The aim is to find the pressure at which the band gap of LaScSi2O7 (C2) reaches 4.967 eV, within 0.020 eV, using PBEsol calculations in VASP. Runs are possible only at the following settings: 0, 4, 8, 12 and 16 GPa.

The first run, at 0 GPa, gives 4.702 eV. Too low at the extreme setting means the remaining settings are all on one side. The next run uses 4 GPa and returns 4.807 eV. Going further in the same direction, the run at 8 GPa gives 4.870 eV.

A straight line through the last two runs reaches the target at about 14.2 GPa. The nearest available setting is 16 GPa, which gives 5.024 eV. Using a straight line through the two latest results gives about 13.0 GPa, and the run at 12 GPa, the nearest setting, gives 4.960 eV. With this result inside the tolerance, no further runs are needed.